### Finding the strain along [110] under uniaxial stress at which Zr3SiO8 (P-43m) reaches a given band gap

In this exercise, the strain along [110] under uniaxial stress is varied until the band gap of Zr3SiO8 (P-43m) equals 3.676 eV within 0.020 eV. The values are calculated with PBE using Quantum ESPRESSO 7.5. All structures entered the calculations in the form obtained from an earlier relaxation with r2SCAN. Calculations are available only at the following settings: 0, +1.2, +2.4 and +3.6 %.

The first run, at 0 %, gives 3.918 eV. The first run was made at the extreme setting, and the value obtained is too high. Only settings on one side remain, so +2.4 % is taken next. It gives 3.730 eV. A straight line through the last two runs reaches the target at about +3.1 %. The nearest available setting is +3.6 %, which gives 3.639 eV. No available setting meets the target of 3.676 eV. It lies between the results for the neighbouring settings +2.4 % and +3.6 %, but both fall outside the tolerance. The nearest result is that for +3.6 %, namely 3.639 eV, and linear interpolation places the target at about +3.1 %.

We now collect the runs described above in a single table, keeping the order in which they were made.

| strain (%) | band gap (eV) |
|---|---|
| 0 | 3.918 |
| 2.4 | 3.730 |
| 3.6 | 3.639 |